### Tuning the volume per atom of Co3Ni2IrRu2 (Pmmm) through the biaxial strain in the (001) plane

This search looks for the biaxial strain in the (001) plane that gives Co3Ni2IrRu2 (Pmmm) a volume per atom of 11.53 Å³, within 0.02 Å³. Each run is a calculation with PBEsol in VASP. The calculations could be run only at -1.5, -0.75, 0, +0.75 and +1.5 %.

The search begins at 0 %, which gives 11.62 Å³. The value stands too high at this point. Because stretching a crystal usually gives it more volume, the right move is clear. The search goes to -0.75 %. There it finds 11.53 Å³. That counts as a match for 11.53 Å³. The search stops after two runs.